It is to be found which of 13 crystals of space group Pnma reaches a Debye temperature of 453.54 K to within 20.00 K. For this, r2SCAN calculations in VASP are run on one candidate at a time. Values of volume per atom from earlier calculations are given below for each candidate.

```
candidate,volume per atom (Å³)
CaH2,11.84
MoP,14.54
MgH2,8.07
PdGe,16.15
Mg2Ge,19.83
TlAgS,24.30
ZrPdSi,16.43
CoAs,13.09
HfWSi,16.42
SrH2,14.85
TlAgSe,24.76
TlAgTe,28.49
ZrNiSi,14.85
```

Earlier results for crystals of space group Pnma show that those with a larger volume per atom mostly have a lower Debye temperature. This trend is used to guide the choice of candidates.

A first calculation was made for MoP, giving 551.25 K. That is too high, so the next candidate should have a larger volume per atom: ZrPdSi, with a volume per atom of 16.43 Å³. It gives 467.17 K. The target of 453.54 K is met by this crystal, so the search is ended here.